The aim is a crystal among 9 crystals that contain hydrogen whose entropy at 298 K is 12.42 J/(K·mol of atoms), within 0.80 J/(K·mol of atoms). The entropy at 298 K is obtained with PET-OMAD-S in UPET for one candidate after another.

The candidates and their known mean atomic masses are:

```
candidate  structure  mean atomic mass (u)
CaGaSnH         P3m1                 57.38
TiNbH4        P4/mmm                 24.13
BaH2        fluorite                 46.45
NaHF2           R-3m                 15.50
CaH2            Pnma                 14.03
K2HCl         P4/mmm                 28.66
BaH2            Pnma                 46.45
BaGaSiH         P3m1                 59.04
SrHBr         P4/nmm                 56.18
```

Among crystals that contain hydrogen, a higher mean atomic mass has mostly gone with a higher entropy at 298 K in earlier results. The search uses this to pick the next candidate. A first calculation for BaH2 (Pnma) yields 19.58 J/(K·mol of atoms). This is too high, so a crystal with a lower mean atomic mass is next: K2HCl, at 28.66 u. It gives 36.00 J/(K·mol of atoms). Against expectation, K2HCl gives a value further from the target. The mean atomic mass is not the whole story, and further candidates follow. With the value too high, the next candidate is CaH2, with a lower mean atomic mass (14.03 u). It yields 12.05 J/(K·mol of atoms). This is the crystal that was looked for, and the search ends.